Our target is a density of 4.124 g/cm³ for KNaZn2F6 (Fm-3m), with a tolerance of 0.020 g/cm³. The quantity to vary is the pressure. Calculations are done with PET-OMAD-S in UPET 0.3.1. The allowed settings are 0, 3, 6, 9 and 12 GPa, and no others.

We begin at 0 GPa. The result is 3.909 g/cm³. We have a value that is too low. It is known that pressure raises the density. That points the search toward 3 GPa. With 3 GPa we obtain 4.048 g/cm³. A linear estimate from the last two runs gives about 4.6 GPa. The nearest setting we can use is 6 GPa. There the value is 4.171 g/cm³. Look at the neighbouring settings 3 GPa and 6 GPa. Their results bracket 4.124 g/cm³. Both miss the tolerance. The best available choice is 6 GPa, at 4.171 g/cm³. Interpolating linearly gives an estimate of about 4.9 GPa.

All runs from this exercise are collected in the following table. The order is the order of calculation.

| pressure (GPa) | density (g/cm³) |
|---|---|
| 0 | 3.909 |
| 3 | 4.048 |
| 6 | 4.171 |